The task is to find the strain along [010] under uniaxial stress at which the minimum direct gap of Ge3SnO8 (Immm) reaches 1.194 eV, within 0.007 eV. Calculations with PBEsol in GPAW 26.7.0 answer it. The search is limited to -0.8, 0, +0.8 and +1.6 %. Runs cannot be made at any other setting.

A first calculation at 0 % gives 1.143 eV. The value is below the target. One run does not show which way to go. So a second run is made at +1.6 %, giving 1.055 eV. A straight line through the last two runs reaches the target at about −0.93 %. The nearest available setting is −0.8 %. It gives 1.191 eV. The result meets the target of 1.194 eV within the tolerance. The search stops after three runs.

The table lists all runs described above. They appear in the order they were made.

```
strain (%)  minimum direct gap (eV)
0                             1.143
1.6                           1.055
−0.8                          1.191
```